Which of 9 films with (001) faces reaches an ionisation energy of 3.7 eV, within 0.1 eV? PBE calculations in SIESTA test one candidate at a time. Before these calculations, the crystal structures had been relaxed with PBEsol.

Each candidate's band gap, taken from earlier calculations:

| candidate | crystal structure | film | band gap (eV) |
|---|---|---|---|
| HfTiO4(001) | P2_1 | 5.1 Å | 2.867 |
| TaNO(001) | C2/m | 19.2 Å | 1.669 |
| NaVO3(001) | C2/c | 5.5 Å | 3.260 |
| MgGeO3(001) | C2/c | 10.2 Å | 2.599 |
| KNa2SbS4(001) | I-42m | 7.8 Å | 2.441 |
| SrZrO3(001) | Pnma | 5.8 Å | 3.570 |
| Al2O3(001) | C2/m | 21.9 Å | 2.931 |
| Na3AlP2(001) | Ibam | 6.7 Å | 0.985 |
| Si3Ge2(001) | C2/m | 10.6 Å, H-capped | 1.132 |

The choice is guided by earlier results for films with (001) faces: a larger band gap has mostly come with a higher ionisation energy. The first candidate, Al2O3(001), gives 6.6 eV. To come down, the next choice is Na3AlP2(001), whose band gap of 0.985 eV is smaller. It gives 3.7 eV. This crystal is the one the search was looking for.